### Which pressure gives AlB7N8 (Cm) the volume per atom we want?

The task is to find the pressure at which AlB7N8 (Cm) has a volume per atom of 8.9 Å³, within 0.1 Å³, using PET-OMAD-S+D3(BJ) calculations in UPET. Here the choice is restricted: a run can be set up at 0, 1, 2 and 4 GPa, but nowhere else.

Starting at 4 GPa, the calculation gives 8.3 Å³. The result so far is too low, and physics points the way: pressure lowers the volume per atom. Moving accordingly to 1 GPa gives 9.3 Å³. A straight line through the last two runs reaches the target at about 2.2 GPa. The nearest available setting is 2 GPa, which gives 9.0 Å³. That is within the tolerance, so the search ends after three runs.

Laid out in order, the runs described above look like this.

```json
[
  {"pressure (GPa)": 4, "volume per atom (Å³)": 8.3},
  {"pressure (GPa)": 1, "volume per atom (Å³)": 9.3},
  {"pressure (GPa)": 2, "volume per atom (Å³)": 9.0}
]
```